The task is to find the strain along [100] under uniaxial stress at which the volume per atom of HfTi7Si8 (Pm) reaches 15.161 Å³, within 0.009 Å³. Each run is a PBE calculation in the unnamed code. Calculations can be performed at -2.4, -1.6, -0.8 and 0 % only.

A first calculation at 0 % gives 15.227 Å³. -1.6 % is chosen next because the value is too high and stretching a crystal usually gives it more volume. The calculation returns 15.099 Å³. A straight line through the last two runs reaches the target at about -0.83 %. The nearest available setting is -0.8 %, which gives 15.162 Å³. This is within the tolerance of the target, and the search ends after three runs.